**Adjusting the pressure to reach a target mean nearest-neighbour distance in MgCdSn2O4 (Pm)**

Here we search for the pressure that gives MgCdSn2O4 (Pm) a mean nearest-neighbour distance of 2.073 Å, to within 0.002 Å. The calculations are done with MACE-MPA-0+D3(BJ), using MACE. We cannot choose any setting we like here. The only ones we can run are 0, 4, 8 and 12 GPa.

The search starts at 12 GPa, where the result is 2.049 Å. At this point the result is too low. Here a basic fact helps us: pressure usually brings the atoms closer together. Following it, we choose 4 GPa for the next run and obtain 2.073 Å. This meets the target: at 4 GPa, the value is 2.073 Å, close enough to 2.073 Å. That took two runs.